Which of 10 chlorine-doped crystals has a substitution energy of −0.45 eV, within 0.10 eV? I calculate the substitution energy with PBE in VASP 6.6.1, one candidate at a time.

The table gives the change in volume per atom of each candidate, taken from earlier calculations.

| candidate | crystal structure | defect | change in volume (%) |
|---|---|---|---|
| TiTaC2 | R-3m | Cl-doped, cell of 28 atoms | 3.80 |
| CdS | I-4m2 | Cl-doped, −0.5% biaxial strain in the (001) plane, cell of 32 atoms | 1.59 |
| Hg2SeS | P3m1 | Cl-doped, cell of 36 atoms | 0.99 |
| Sn2SeS3 | R-3m | Cl-doped, cell of 24 atoms | 0.98 |
| Ba2LaNbO6 | C2/m | Cl-doped, cell of 30 atoms | 3.65 |
| Ca3PbF8 | Pm-3m | Cl-doped, cell of 24 atoms | 5.70 |
| Hf2S | Cmcm | Cl-doped, −0.75% biaxial strain in the (11-20) plane, cell of 24 atoms | −0.14 |
| MgSn2PbO6 | R3 | Cl-doped, cell of 30 atoms | 5.65 |
| Ba2TiSnO6 | P4mm | Cl-doped, cell of 40 atoms | 6.32 |
| ZnCdSeS | P3m1 | Cl-doped, cell of 32 atoms | 1.88 |

For chlorine-doped crystals, a larger change in volume per atom has mostly gone with a higher substitution energy in earlier results, and this guided my choice. For Cl-doped Ca3PbF8, the first candidate, I get 3.16 eV. Since the value is above the target, I choose Cl-doped Hg2SeS, whose change in volume per atom is smaller at 0.99 %. Its result is −0.42 eV. It matches the target of −0.45 eV, so the search ends with this crystal.